Calculations with MACE-MPA-0+D3(BJ) in MACE locate the share of Hf replaced by Zr that brings the formation energy of Hf2N2O (Cm) to -2.36 eV/atom, within 0.01 eV/atom. The runs are restricted to 0, 16.7, 50, 83.3 and 100 %.

Run one, at 100 %, gives -2.17 eV/atom. With the first run at the end of the range already too high, the remaining candidates lie on one side. Of these, 83.3 % comes next and gives -2.20 eV/atom. A further step, to 50 %, yields -2.27 eV/atom. A linear estimate places the target at about 7 %. The run at the nearest setting, 0 %, yields -2.36 eV/atom. This is within the tolerance of the target, and the search ends.